### Setting the biaxial strain in the (001) plane to hit a target volume per atom for Mg5Cd2O7 (C2/m)

I looked for the biaxial strain in the (001) plane at which Mg5Cd2O7 (C2/m) has a volume per atom of 10.274 Å³, within 0.020 Å³. The runs used PBEsol in the unnamed plane-wave code. We can only run it at -3, -2, -1 and 0 %.

I started at 0 %. That gave 10.533 Å³. The value is too high. From physics, stretching a crystal usually gives it more volume. So the next run uses −2 %. The result is 10.271 Å³. This lies within the tolerance of the target. The search took two runs. Interpolating between runs, exactly 10.274 Å³ would be reached at about −1.98 %.